# Tuning the volume per atom of SiC (P6_3mc) by strain along [0001] under uniaxial stress

Goal: find the strain along [0001] under uniaxial stress that brings the volume per atom of SiC (P6_3mc) to 10.60 Å³ within 0.02 Å³, using PET-MAD-S 1.6 calculations in UPET 0.3.1. Runs are available only at -1.5, 0, +1.5 and +3 %.

The first run, at -1.5 %, gives 10.23 Å³. It is known that stretching a crystal usually gives it more volume. The value I have is too low, so I stepped to +1.5 % on the appropriate side and obtained 10.48 Å³. The straight line through the last two results meets the target at about +2.9 %. At +3 %, the closest setting, the result is 10.61 Å³. This is close enough to the target of 10.60 Å³, and the search ends after three runs.